The question to be answered is which of 8 crystals that contain boron has a net spin moment per atom of 0.602 μB, within 0.009 μB. The net spin moment per atom is calculated for one candidate at a time with PW91 in SIESTA 5.4.2. Before the values were computed, the structures were relaxed with PBEsol.

The density of states near the Fermi level of each candidate is known from earlier calculations and is listed in the table below.

```
candidate         DOS within 0.2 eV of the Fermi level (states/eV per atom)
FeB (Pnma)                                                            0.774
Fe3CoB4 (Pm)                                                          0.670
VBO3 (R-3c)                                                           0.390
TiBO3 (R-3c)                                                          0.613
ScFeBC (P4mm)                                                         0.562
MnAl2B6 (C2/m)                                                        0.250
Al2FeB6 (C2/m)                                                        0.220
MnCoNi2B2 (Fmm2)                                                      0.825
```

For crystals that contain boron, earlier results indicate that the net spin moment per atom is mostly larger where the density of states near the Fermi level is higher. This trend is used in choosing the next candidate. The first candidate chosen is VBO3. Its net spin moment per atom is calculated as 0.400 μB. As the result is too low, FeB is taken next, its density of states near the Fermi level of 0.774 states/eV per atom being higher. The calculation gives 0.602 μB. Since the target of 0.602 μB is met within the tolerance, this crystal is taken as the answer.